The question is which of 12 crystals that contain platinum has a c-axis phonon-limited resistivity at 300 K of 29.10 μΩ cm, within 0.50 μΩ cm. I calculate the c-axis phonon-limited resistivity at 300 K for one candidate at a time with r2SCAN in the unnamed plane-wave code.

Earlier calculations give the following Drude plasma energy for the candidates.

```
candidate  structure  Drude plasma energy (eV)
Pt3Ir         P4/mmm                       7.2
PtRu5          P-6m2                       7.3
PdPtTe4        P-3m1                       4.4
Cu3AgPt2        P3m1                       7.1
Al3NiPtRu       P4mm                       5.3
Pt2Sn         I4/mmm                       7.6
PtRh3         I4/mmm                       8.9
PdPt          P4/mmm                       7.7
AuPt2         I4/mmm                       6.3
PdPt2         I4/mmm                       7.7
Al3Ni2Pt      P4/mmm                       6.8
ZnPt          P4/mmm                       7.6
```

I guide the choice by a trend seen in earlier results for crystals that contain platinum: those with a higher Drude plasma energy mostly have a lower c-axis phonon-limited resistivity at 300 K.

My first calculation is for PtRu5. It gives 16.14 μΩ cm.

Too low. The next candidate has a lower Drude plasma energy: Al3NiPtRu (5.3 eV). The result is 14.98 μΩ cm.

The result for Al3NiPtRu went against the expected direction, so the Drude plasma energy is not all that matters. I carry on with the search. Since the result falls short of the target, I choose PdPtTe4, with a lower Drude plasma energy of 4.4 eV. It yields 29.36 μΩ cm.

With this crystal the target is met, and I end the search after three runs.